An effective hole mass to order: picking from single layers that contain oxygen

The goal is a crystal with an effective hole mass of 1.232 mₑ, within 0.060 mₑ, from a pool of 8 single layers that contain oxygen. Calculations with rev-vdW-DF2, run in Quantum ESPRESSO 7.5, check the candidates one by one. Earlier calculations give the minimum direct gap of each candidate, as listed below.

```
candidate	minimum direct gap (eV)
PdSeO3	1.293
WMo3O12	2.070
WMoO6	2.140
LiSbO2	2.745
BiIO	1.863
V2Sn3O8	2.227
As3H5O10	3.325
PbC2O4	3.034
```

Earlier results for single layers that contain oxygen show that those with a larger minimum direct gap mostly have a larger effective hole mass. This guides the choice of the next candidate. The first candidate is BiIO, with an effective hole mass of 0.483 mₑ. The value is below the target, so the next choice is V2Sn3O8, with a larger minimum direct gap of 2.227 eV, and it gives 1.468 mₑ. A straight-line estimate from the last two runs calls for a minimum direct gap of around 2.140 eV. Next comes WMoO6, the nearest remaining candidate at 2.140 eV, which gives 1.210 mₑ. That is close enough to the target to end the search, after three runs, with this crystal.